Looking among crystals that contain fluorine for a given band gap

Among 11 crystals that contain fluorine, I want the one whose band gap comes to 6.836 eV within 0.200 eV. The band gap is calculated with LDA in GPAW 26.7.0, candidate by candidate. I did not relax the structures with the method used for these numbers. They were relaxed with rev-vdW-DF2 first.

The mean atomic mass is already known for every candidate:

| candidate | structure | mean atomic mass (u) |
|---|---|---|
| BaSn2PbF8 | C2/m | 61 |
| AuBiNF | P3m1 | 110 |
| Li2Mg3F8 | R-3m | 18 |
| CuBiNF | P3m1 | 76 |
| SnPbF4 | P4/nmm | 67 |
| MoSbF | P-6m2 | 79 |
| GeF2 | fluorite | 37 |
| GeF2 | P2_12_12_1 | 37 |
| SrSnF4 | P4/nmm | 47 |
| LiBiNF | P3m1 | 62 |
| MoPF | P-6m2 | 49 |

I go by a trend from earlier results for crystals that contain fluorine: the ones with a higher mean atomic mass mostly have a smaller band gap.

1. Run 1 is GeF2 (P2_12_12_1), giving 3.917 eV.
2. Below target, so I go to Li2Mg3F8, with a lower mean atomic mass of 18 u, and get 6.755 eV.

It matches 6.836 eV within the tolerance, so this is the crystal I wanted.